**Matching a chosen minimum direct gap among crystals that contain hafnium: a worked exercise**

Our target is a minimum direct gap of 5.2 eV, with a tolerance of 0.2 eV. The candidates are 14 crystals that contain hafnium. We compute their minimum direct gaps one by one with LDA in SIESTA. Earlier calculations give the formation energy of each candidate. The table below lists these values.

| candidate | structure | formation energy (eV/atom) |
|---|---|---|
| HfTi3O8 | C2/m | -3.7269 |
| ZrHfO4 | Cmmm | -3.9056 |
| ZrHfSn2O8 | I-4 | -2.9245 |
| Mg4HfSiO8 | F-43m | -3.3455 |
| Sr2HfSnO6 | P4/mmm | -3.2000 |
| HfZn4SiO8 | I-4 | -2.3933 |
| HfTiPb2O6 | P4/mmm | -2.9083 |
| HfO2 | C2/m | -3.9246 |
| HfSi2SnO8 | I-4m2 | -3.0960 |
| Zr3HfO8 | Amm2 | -4.0398 |
| HfSiC2 | P6_3mc | -0.0740 |
| BaHf2PbO6 | Pmm2 | -3.4361 |
| HfNiSi | half-Heusler | -0.8929 |
| HfSiO4 | P321 | -3.2815 |

Earlier results for crystals that contain hafnium show a trend. Those with a higher formation energy mostly have a smaller minimum direct gap. We use this to guide the choice. We start with HfSi2SnO8. The calculation gives 2.8 eV. We are below the target. We therefore move to a lower formation energy. The candidate HfO2 has -3.9246 eV/atom and gives 5.2 eV. This is within the tolerance. So this crystal is the one we were looking for.